Our task is to find the pressure for which the mean nearest-neighbour distance of ZrWO5 (I4mm) comes to 1.8541 Å, allowing a deviation of 0.0010 Å. The calculations are done with PBE in CP2K 2026.2. Keep in mind that the search is limited to the settings 0, 1.5, 3, 4.5 and 6 GPa, because runs can only be carried out at these.

Our first calculation is at 0 GPa. The result is 1.8720 Å. The result so far is too high. Since pressure usually brings the atoms closer together, the next setting should lie on the side that corrects this, so we ran 1.5 GPa, which gave 1.8656 Å. Assuming the result changes linearly through the last two runs, the target lies at about 4.2 GPa. Using the nearest possible setting, 4.5 GPa, we obtain 1.8538 Å. This result meets the target within the tolerance, so we stopped the search at this point.